Screening crystals that contain nitrogen for a target shear modulus

The task is to find, among 15 crystals that contain nitrogen, one whose shear modulus is 39.4 GPa, within 7.0 GPa. I calculate candidates one by one with PBEsol in VASP 6.6.1.

Here is the formation energy for each candidate, as known from earlier calculations.

\begin{tabular}{lr}
\hline
candidate & formation energy (eV/atom) \\
\hline
SrCuN (P6\_3/mmc) & -0.166 \\
Co2NF (P-4m2) & -0.456 \\
CsKY2Cd2N4 (I-42m) & -0.418 \\
YGa2N3 (Immm) & -0.661 \\
Nb2VCN2 (I4/mmm) & -0.986 \\
Al2Ga3InN6 (P31m) & -0.816 \\
Si5PbN8 (R-3m) & -0.565 \\
ZrHfTi2N4 (Pmmm) & -1.912 \\
YSc2N3 (I4/mmm) & -1.958 \\
Ti8CN3 (Cmmm) & -1.299 \\
TaNbN2 (Pmm2) & -1.372 \\
Sc3InN4 (Pmmm) & -1.495 \\
Zr5SiN8 (F-43m) & -1.479 \\
Al4As2PN (Cm) & -0.502 \\
Sc5AlN6 (P-6m2) & -1.805 \\
\hline
\end{tabular}

I let earlier results for crystals that contain nitrogen guide the choice. In those, the shear modulus is mostly lower where the formation energy is higher.

TaNbN2 goes first, at 243.3 GPa. Too high, so I move to a higher formation energy. CsKY2Cd2N4 has -0.418 eV/atom and comes out at 16.8 GPa. A linear estimate places the target at a formation energy near -0.513 eV/atom. Among the remaining crystals, Al4As2PN with -0.502 eV/atom is closest. It gives 41.2 GPa. It falls within the tolerance, so this crystal is the one, found after three runs.